Which of 13 point defects in crystals that contain nitrogen has a defect formation energy of 5.026 eV, within 0.400 eV? The defect formation energy is calculated with PBEsol in VASP, one candidate at a time.

Below are the candidates with their outward shift of the neighbours, taken from earlier calculations.

| candidate | crystal structure | defect | mean outward shift of neighbours (Å) |
|---|---|---|---|
| Hf4Al2CN | P-3m1 | Hf vacancy (next to 3 C), cell of 31 atoms | 0.09 |
| ScGaN2 | Imma | N vacancy (next to 3 Ga and 3 Sc), cell of 31 atoms | −0.01 |
| W2MoN3 | R32 | W vacancy, cell of 23 atoms | 0.06 |
| AlIn5N6 | P3m1 | Al-on-In antisite (site 5 of 5), cell of 36 atoms | −0.21 |
| GaAlN2 | P3m1 | Ga vacancy (site 1 of 2), cell of 31 atoms | 0.18 |
| Sc2GaN3 | P-3m1 | N vacancy (next to 3 Ga and 3 Sc), −0.5% biaxial strain in the (0001) plane, cell of 23 atoms | 0.04 |
| Zr2Hf2CN3 | P-3m1 | N-on-C antisite, cell of 32 atoms | 0.00 |
| Sc3In2N5 | R-3m | N vacancy (next to 6 In), cell of 29 atoms | 0.02 |
| Ti2CN | P4/mmm | Ti vacancy (next to 4 C and 2 N), cell of 31 atoms | 0.05 |
| In2PN | R3m | P-on-In antisite (next to 1 N), cell of 28 atoms | −0.39 |
| CaLiN | Pnma | Ca vacancy, cell of 23 atoms | −0.37 |
| Zr6CN5 | Cmmm | Zr vacancy (site 3 of 4), cell of 23 atoms | 0.08 |
| Ga2InN3 | P3m1 | N vacancy (site 2 of 6), cell of 35 atoms | 0.00 |

The choice is guided by earlier results. For point defects in crystals that contain nitrogen, a larger outward shift of the neighbours mostly means a higher defect formation energy.

We start with the N vacancy in Sc3In2N5, which gives 1.514 eV.

Below target. We move to a larger outward shift of the neighbours and calculate the Ga vacancy in GaAlN2, at 0.18 Å. This gives 7.504 eV.

A linear estimate from the last two results points to an outward shift of the neighbours of about 0.11 Å. The closest candidate left is the Hf vacancy in Hf4Al2CN, with 0.09 Å. Its result is 5.890 eV.

A straight line through the two latest results hits the target at an outward shift of the neighbours of roughly 0.04 Å. The best match left is the N vacancy in Sc2GaN3 with 0.04 Å. Its value is 2.680 eV.

Drawing a straight line through the last two points gives an outward shift of the neighbours near 0.08 Å. The Zr vacancy in Zr6CN5, at 0.08 Å, is the nearest remaining choice. It yields 4.848 eV.

This is within the tolerance. The search is complete.